### Determination of the share of As replaced by P at which InAs (zinc blende) attains a specified Debye temperature

Calculations with PET-OMAD-S, carried out in UPET 0.3.1, were used to determine the share of As replaced by P at which the Debye temperature of InAs (zinc blende) equals 266.33 K within 3.00 K. Calculations are available only at the following settings: 0, 25, 50, 75 and 100 %.

At 25 %, the initial calculation yields 245.56 K. Being too low, the result calls for a second run. With no direction known from one run, 75 % is chosen, giving 274.49 K.

A linear estimate from the last two results places the target near 61 %. The closest setting, 50 %, gives 258.72 K. Between the adjacent settings 50 % and 75 % the result passes 266.33 K, but neither setting gives a value within the tolerance. The best available is 50 %, which gives 258.72 K. Interpolating linearly between the two suggests that the target would be reached near 62 %.